The task here is to find, among 9 crystals that contain carbon, a crystal whose formation energy is 0.8287 eV/atom within 0.0400 eV/atom. Each candidate is calculated in turn with PBE in VASP.

For each candidate, the volume per atom is already known from earlier calculations, and we list it below.

```
candidate   structure  volume per atom (Å³)
Ta2WC3         I4/mmm                10.988
K2VCS           P-6m2                23.103
Ti2Al3C4     P6_3/mmc                10.875
FeNiC2O6          R-3                 9.558
TiWC2            R-3m                10.327
Hf2SiC           R-3m                15.626
Ge2SnPb3C2       P3m1                23.809
Co2TeC         Pmn2_1                13.498
Mo2AlC       P6_3/mmc                13.365
```

Among crystals that contain carbon, a larger volume per atom mostly goes with a higher formation energy, as earlier results show. This tells us which candidates to try first.

For TiWC2, the first candidate, the calculation yields -0.4825 eV/atom. We are below the target, so a crystal with a larger volume per atom comes next. For K2VCS, with 23.103 Å³, the value is 0.1892 eV/atom. This is too low, so the next candidate should have a larger volume per atom. We take Ge2SnPb3C2, with a volume per atom of 23.809 Å³, and obtain 0.8389 eV/atom. This crystal therefore meets the target of 0.8287 eV/atom within the tolerance, and the search ends after three runs.